We want the biaxial strain in the (0001) plane at which WSeS (P-6m2) has a density of 8.457 g/cm³, within 0.020 g/cm³. The calculations for this are done with PBE+D3(BJ) in the unnamed plane-wave code. The available settings are 0, +0.8, +1.6 and +2.4 %, and runs can only be done at these values.

The first run, at 0 %, gives 8.780 g/cm³. The current result is too high. We can use what we know, namely that stretching a crystal usually lowers its density, to pick +1.6 % as the next setting. It gives 8.555 g/cm³.

A straight line through the last two runs reaches the target at about +2.30 %. The nearest setting available is +2.4 %, and it gives 8.448 g/cm³. This falls within the tolerance, so the search is finished.